The aim is to find the strain along [0001] under uniaxial stress at which the density of Ga2InAu2 (P6_3/mmc) reaches 10.270 g/cm³, within 0.006 g/cm³. Calculations with rev-vdW-DF2 in CP2K 2026.2 are used to answer this. Calculations are available only at the settings 0, +1, +2 and +3 %.

A first calculation at 0 % gives a value of 10.390 g/cm³. It is established that stretching a crystal usually lowers its density. Since the value so far is too high, the search moved to +1 %, where the calculation gave 10.354 g/cm³.

A linear estimate from the last two results places the target near +3.3 %. The closest setting that can be used is +3 %, and it yields 10.273 g/cm³. This meets the target of 10.270 g/cm³ within the tolerance, and the search concludes after three runs.